At which strain along [001] under uniaxial stress does the volume per atom of YGaIn2N4 (Pm) reach 14.869 Å³, within 0.007 Å³? This was determined with PBEsol calculations in VASP 6.6.1. At -2, -1, 0, +1 and +2 %, and at no other setting, runs could be performed.

A value of 14.932 Å³ is obtained in the first run, at +2 %. Because stretching a crystal usually gives it more volume, a result that is too high points to +1 % as the next setting. That run gives 14.903 Å³.

Next, 0 % is chosen as the available setting nearest to -0.2 %, where a straight line through the last two results meets the target. It gives 14.870 Å³. This lies within the tolerance, so the search ends here.